Search over pressure for a chosen change in volume per atom in AlGa2BN4 (Cm)

At which pressure does the change in volume per atom of AlGa2BN4 (Cm) come to -15.18 %, within 0.50 %? Calculations with rVV10 in the unnamed code are used to answer this. Calculations are available only at the following settings: 1.5, 3, 4.5 and 6 GPa.

At 1.5 GPa, the first run yields -5.39 %. The first run was made at a setting at one end of the range, and its value was too high, so only settings on one side remain. The next run therefore uses 3 GPa, which gives -9.54 %. A linear estimate from the last two runs puts the target at about 5.0 GPa. The closest setting available is 4.5 GPa, and it gives -12.87 %. The last two runs, joined by a straight line, point to about 5.5 GPa. The nearest setting that can be used is 6 GPa, giving -15.42 %. This is within the tolerance, and the search ends after four runs.